Calculations with PBE+D3(BJ), carried out in CP2K 2026.2, are used to find the pressure at which AgBr (rock salt) has a density of 7.0 g/cm³, to within 0.1 g/cm³. At settings other than 0, 2, 4, 6 and 8 GPa, no runs could be done.

At 0 GPa, the first calculation yields 6.5 g/cm³. It is known that pressure raises the density. With the current value too low, the search therefore moves to 2 GPa, where the result is 6.8 g/cm³. A linear estimate from the last two results places the target near 3.3 GPa. The run is made at 4 GPa, the closest available setting, and yields 7.0 g/cm³. This result is close enough to the target of 7.0 g/cm³, so the search stops here, after three runs in total.